For CdS (wurtzite), the question was at which biaxial strain in the (11-20) plane its density would equal 4.596 g/cm³, to within 0.004 g/cm³. Runs with CHGNet 0.3.0 in the chgnet package were made to answer it. Only the settings -1.2, 0, +1.2 and +2.4 % were available for the runs.

The first run, at +1.2 %, gave 4.537 g/cm³. Because stretching a crystal usually lowers its density, and the value obtained so far was too low, the appropriate next setting was -1.2 %. It gave 4.598 g/cm³. That value was close enough to 4.596 g/cm³, and no further runs were made. In total the search took two runs.